The aim here is to find the biaxial strain in the (0001) plane for which PbSbAsO6 (P312) has a minimum direct gap of 2.38 eV, within 0.02 eV, using WC calculations in SIESTA. Runs are limited to -1, 0, +1 and +2 %, and no intermediate settings are available.

A first calculation is made at 0 % and gives 2.24 eV.

Because this is below the target and one run cannot show the trend, a second run at -1 % is needed. It yields 2.38 eV. The result is within the tolerance of the target value, so no further runs are needed.